The task is to find, among 9 crystals of three elements, a crystal whose band gap is 1.32 eV within 0.05 eV. Each candidate is calculated in turn with LDA, using CP2K. The crystal structures had been relaxed with PBEsol before these calculations. Known values of the mean atomic mass for the candidates are listed here.

```
candidate  structure  mean atomic mass (u)
Mn5CdSe       P4/mmm                    67
ScVCu2        P4/mmm                    56
TiTlNi         P-62m                   104
Al4GaP5         Imm2                    33
NaMnO2           P-1                    27
GaIn3As4        Pmm2                    89
Sc3GaN4         R-3m                    33
Al3SbAs2        P3m1                    59
CoAgO2          R-3m                    50
```

Guide for the search: in earlier results for crystals of three elements, a higher mean atomic mass mostly came with a smaller band gap. We start with Sc3GaN4 and obtain 0.40 eV. The result is too low. With a lower mean atomic mass of 27 u, NaMnO2 is next and gives 1.33 eV. This crystal is the one sought, and the search ends.